### Searching crystals of space group P4_2/mnm for a target maximum zone-centre phonon frequency without LO shift

The aim is to find, among 10 crystals of space group P4_2/mnm, a crystal whose maximum zone-centre phonon frequency without LO shift is 382.97 cm⁻¹ within 20.00 cm⁻¹. We use PBEsol in VASP 6.6.1 and calculate one candidate at a time.

Earlier calculations give the bulk modulus for every candidate, as listed here.

```
candidate  bulk modulus (GPa)
BeO                       204
ZnSe                       59
MgO                       114
MgP2O6                    242
HfO2                      229
TiO2                      227
Ta2ZnO6                   201
NiF2                      128
GaP                        78
ZrO2                      211
```

For crystals of space group P4_2/mnm, earlier results suggest that the bulk modulus and the maximum zone-centre phonon frequency without LO shift tend to rise together. That helps in choosing which candidate to try. The first candidate is Ta2ZnO6, and its maximum zone-centre phonon frequency without LO shift comes out as 877.72 cm⁻¹. Too high, so we pick a lower bulk modulus. For ZnSe, with 59 GPa, we get 234.31 cm⁻¹. A straight line through the last two points reaches the target at a bulk modulus near 92 GPa. The best match left is GaP, with a bulk modulus of 78 GPa, which gives 394.20 cm⁻¹. So this is the crystal that matches the target of 382.97 cm⁻¹, and the search ends.